Suppose we want a crystal with an ionisation energy of 8.4 eV, give or take 0.2 eV, among 15 films with (100) faces. We calculate the ionisation energy of the candidates one by one with PBE+D3(BJ), using VASP 6.6.1. The structures themselves come from an earlier relaxation with PBE, not from the method used for the properties.

Before starting, it helps to look at the band gap of the candidates, which earlier calculations have already provided.

```
candidate,crystal structure,film,band gap (eV)
Al2GaAs3(100),Imm2,8.1 Å,1.1
Zn5Se3S2(100),I-4m2,8.0 Å,2.0
In3AsP2(100),I-4m2,8.5 Å,1.0
Sr2ZnCdP2F2(100),–,"8 Å, Cd at the surface",0.5
GeSnO4(100),P-42_1m,4.7 Å,2.4
Al3Ga2As3P2(100),Imm2,4.0 Å,1.9
MgSiO3(100),C2/m,12.6 Å,4.4
AlCuH4(100),Cmmm,5.9 Å,0.6
In5AsP4(100),Imm2,8.5 Å,1.1
CsNa2BO3(100),Pmmn,11.7 Å,2.2
AlPO4(100),I-4,10.2 Å,3.8
Si3GeC2(100),Imm2,9.7 Å,0.5
Ga3Sb2As(100),Imm2,8.6 Å,0.7
Al2InP3(100),Cmc2_1,17.9 Å,1.7
LaAgSO(100),P4/nmm,8.2 Å,1.4
```

Our choice was guided by earlier results for films with (100) faces, which show that those with a larger band gap mostly also have a higher ionisation energy.

First we calculate Al2InP3(100), which gives 5.6 eV. The result is below the target. Following the rule of thumb, we turn to a larger band gap and try AlPO4(100) (3.8 eV), which gives 8.4 eV. This crystal is therefore the one we set out to find, with 8.4 eV as the target, and no further candidates needed checking.